## Choosing among films with (11-20) faces to match a set ionisation energy

This page records a search among 10 films with (11-20) faces for an ionisation energy of 4.449 eV, with a tolerance of 0.060 eV. Each candidate is calculated in turn with AM05 in SIESTA 5.4.2. The crystal structures were relaxed beforehand with PBE. From previous calculations, the band gap of each candidate is as follows.

\begin{tabular}{lrrr}
\hline
candidate & crystal structure & film & band gap (eV) \\
\hline
Al5As3P2(11-20) & R3m & 6.0 Å & 0.268 \\
CdZnS2(11-20) & P3m1 & 6.0 Å & 2.478 \\
Si(11-20) & R-3 & 11.8 Å, H-capped & 0.585 \\
Ga5SbAs4(11-20) & R3m & 4.1 Å & 1.506 \\
Ga3B2SbAs4(11-20) & R3m & 3.9 Å & 1.354 \\
CsMgCl3(11-20) & P6\_3/mmc & 14.9 Å & 5.043 \\
Ga3SbAs2(11-20) & P3m1 & 4.2 Å & 1.414 \\
Al2Ga3Sb5(11-20) & R3m & 8.8 Å & 0.785 \\
AlGa2InAs4(11-20) & R3m & 4.1 Å & 1.831 \\
Si2GeSn(11-20) & P3m1 & 4.1 Å, H-capped & 2.578 \\
\hline
\end{tabular}

Previous results for films with (11-20) faces point to a trend: a larger band gap mostly comes with a higher ionisation energy. The search follows this trend.

Starting with Si2GeSn(11-20), the result is 5.306 eV. The result is too high. Choosing a smaller band gap, we take Al2Ga3Sb5(11-20), whose band gap is 0.785 eV, and get 4.525 eV. The last two results, taken on a straight line, reach the target at a band gap of approximately 0.611 eV. The candidate closest to this value is Si(11-20) (0.585 eV), for which the result is 4.431 eV. This is within tolerance. The answer is Si(11-20), with a value of 4.431 eV, found after three runs.